### Dependence of the mean nearest-neighbour distance of GaInSe2 (P4/mmm) on the biaxial strain in the (001) plane and search for a target value

The question addressed here is which biaxial strain in the (001) plane yields a mean nearest-neighbour distance of 2.7595 Å for GaInSe2 (P4/mmm), within 0.0040 Å. It is answered by PBEsol calculations in VASP. The set of settings for which runs are possible is limited to 0, +1.5, +3 and +4.5 %.

The search is started at 0 %, which yields 2.8133 Å.

With the first run placed at the extreme setting and its value too high, all remaining candidates lay on one side. Of these, +1.5 % was calculated next and yielded 2.7882 Å.

The last two runs define a straight line that meets the target near +3.2 %. The closest setting that can be used is +3 %, which gives 2.7619 Å.

Since the deviation from 2.7595 Å is within the tolerance, this setting was accepted and the search was terminated after three runs.